# Biaxial strain in the (001) plane as a control on the volume per atom of Nb6InPb (Pm-3)

We ask at which biaxial strain in the (001) plane the volume per atom of Nb6InPb (Pm-3) reaches 18.79 Å³, within 0.06 Å³, and answer this with calculations using PET-OMAD-S in UPET. Runs are available at -3, -1.5, 0, +1.5 and +3 % and at no other settings.

Starting at 0 %, we find 18.48 Å³. The current result is too low, and stretching a crystal usually gives it more volume. The next run therefore uses +3 % and yields 19.11 Å³. A straight line through the last two runs reaches the target at about +1.5 %. The nearest available setting is +1.5 %, and it gives 18.78 Å³. With this result inside the tolerance, the search concludes.

All of these runs appear in the following table, in the order in which they were carried out.

```
strain (%)  volume per atom (Å³)
0                          18.48
3                          19.11
1.5                        18.78
```